Screening crystals of space group Pm-3n for a given lattice parameter a

The task is to find, among 14 crystals of space group Pm-3n, a crystal with a lattice parameter a of 5.100 Å, within 0.020 Å. We calculate the lattice parameter a for one candidate after another, with r2SCAN+rVV10 in VASP.

We already know the mean atomic mass of each crystal, and the table gives these values.

```
candidate  mean atomic mass (u)
Nb3Sn                      99.4
Nb3Al                      76.4
Mo3Sn                     101.6
NiMo3                      86.6
Ta3Sn                     165.4
VGe3                       67.2
VPb3                      168.1
Nb3Si                      76.7
Ta3Pb                     187.5
Nb3Au                     118.9
AlMo3                      78.7
VSi3                       33.8
PtMo3                     120.7
Nb3Pt                     118.4
```

To choose among the candidates, we use a trend seen in earlier results for crystals of space group Pm-3n: those with a higher mean atomic mass mostly show a larger lattice parameter a.

The first candidate is Nb3Au, and its lattice parameter a comes out as 5.228 Å. Since the value is too high, the next candidate should have a lower mean atomic mass. We take Mo3Sn, with 101.6 u, which gives 5.088 Å. The result lies within the tolerance, which makes this the crystal sought. No further candidates need to be checked.